Goal: find which of 12 point defects in crystals that contain platinum has a defect formation energy of 6.00 eV, within 0.09 eV. We calculate the defect formation energy one candidate at a time with MACE-MPA-0+D3(BJ) in MACE. Below is the outward shift of the neighbours per candidate, as found in earlier calculations.

```json
[
  {"candidate": "Hf2Pt2SeS7", "crystal structure": "Cm", "defect": "S vacancy (site 3 of 7), cell of 23 atoms", "mean outward shift of neighbours (Å)": 0.2},
  {"candidate": "YPtBi", "crystal structure": "half-Heusler", "defect": "Pt-on-Bi antisite, cell of 24 atoms", "mean outward shift of neighbours (Å)": 0.0},
  {"candidate": "TiPtSn", "crystal structure": "half-Heusler", "defect": "Pt-on-Sn antisite, cell of 24 atoms", "mean outward shift of neighbours (Å)": 0.0},
  {"candidate": "HfPtS4", "crystal structure": "C2/m", "defect": "Hf vacancy, cell of 35 atoms", "mean outward shift of neighbours (Å)": -0.4},
  {"candidate": "PtO2", "crystal structure": "Pnnm", "defect": "O vacancy, cell of 23 atoms", "mean outward shift of neighbours (Å)": -0.1},
  {"candidate": "HfPtSi", "crystal structure": "half-Heusler", "defect": "Si vacancy, cell of 23 atoms", "mean outward shift of neighbours (Å)": 0.0},
  {"candidate": "Ti2Pt2SiGe", "crystal structure": "R3m", "defect": "Ti-on-Pt antisite (next to 3 Ge, 1 Si and 4 Ti), cell of 24 atoms", "mean outward shift of neighbours (Å)": 0.0},
  {"candidate": "PtSnS4", "crystal structure": "P3m1", "defect": "Pt vacancy, cell of 23 atoms", "mean outward shift of neighbours (Å)": -0.2},
  {"candidate": "TiPtSi", "crystal structure": "Pnma", "defect": "Ti vacancy, cell of 23 atoms", "mean outward shift of neighbours (Å)": 0.0},
  {"candidate": "Pt2SnSe3S3", "crystal structure": "P3m1", "defect": "Pt vacancy (next to 6 S), cell of 35 atoms", "mean outward shift of neighbours (Å)": 0.1},
  {"candidate": "Rb2PtI6", "crystal structure": "Fm-3m", "defect": "I vacancy, cell of 35 atoms", "mean outward shift of neighbours (Å)": 0.0},
  {"candidate": "HfPtSnSe6", "crystal structure": "P3m1", "defect": "Sn vacancy, cell of 35 atoms", "mean outward shift of neighbours (Å)": -0.2}
]
```

In earlier results for point defects in crystals that contain platinum, those with a larger outward shift of the neighbours mostly showed a lower defect formation energy. So we lean on the outward shift of the neighbours when choosing.

The S vacancy in Hf2Pt2SeS7 goes first and gives 1.98 eV.

Below target. Next is the Pt vacancy in PtSnS4, with a smaller outward shift of the neighbours (-0.2 Å). Result: 3.87 eV.

Too low, so we chose the Hf vacancy in HfPtS4, with a smaller outward shift of the neighbours of -0.4 Å. It gives 5.96 eV.

So this crystal is the one the search was after. Done after three runs.